The biaxial strain in the (001) plane at which the maximum zone-centre phonon frequency without LO shift of TiO2 (I4_1/amd) reaches 599.6 cm⁻¹, within 3.0 cm⁻¹, is determined from calculations with PBEsol in GPAW. Runs are possible at -1, 0, +1 and +2 % only, and no other settings were considered.

The initial run is performed at 0 % and gives 621.6 cm⁻¹. A second run is required because the first value lies above the target and a single point does not indicate the direction. At -1 %, 644.8 cm⁻¹ is obtained. Assuming a linear dependence between the last two points, the target would be reached at about +0.9 %. At +1 %, the nearest setting available, 598.1 cm⁻¹ is obtained. This result meets the target within the tolerance. The search was accordingly concluded, three runs having been made in all.

All runs described above are listed in the following table in the order in which they were performed.

| strain (%) | max. phonon at Γ, no LO shift (cm⁻¹) |
|---|---|
| 0 | 621.6 |
| -1 | 644.8 |
| 1 | 598.1 |